# Pressure as a means of setting the volume per atom of LaYSc2O6 (R32)

The following runs, performed with SevenNet-0 in SevenNet 0.13.0, seek the pressure that brings the volume per atom of LaYSc2O6 (R32) to 12.54 Å³, with a tolerance of 0.03 Å³. Calculations are available only at the following settings: 0, 2, 4 and 8 GPa.

At 0 GPa, the initial calculation yields 13.21 Å³. So far the result is too high. It is known that pressure lowers the volume per atom. The search therefore moves to 4 GPa, which yields 12.86 Å³.

Linear estimation from the two latest results suggests a setting of about 7.7 GPa. The nearest one available, 8 GPa, returns 12.54 Å³. With this result inside the tolerance, the search is complete after three runs.

The runs described above are listed below in the order in which they were carried out.

| pressure (GPa) | volume per atom (Å³) |
|---|---|
| 0 | 13.21 |
| 4 | 12.86 |
| 8 | 12.54 |